At which strain along [1-100] under uniaxial stress does the volume per atom of Ga3AlAs4 (R3m) come to 22.97 Å³, within 0.02 Å³? I answered this with PET-MAD-S 1.6 calculations in UPET 0.3.1. Runs can be done at -1, 0, +1 and +2 % and at no other setting.

I began with a run at -1 % and got 22.72 Å³. The current value is too low. Stretching a crystal usually gives it more volume, so I chose 0 % as the next setting. It gave 22.84 Å³.

A straight line through the last two runs reaches the target at about +1.1 %. The nearest setting available is +1 %, and it gave 22.97 Å³. Since this lies within the tolerance, no further runs were needed. The search took three runs in total.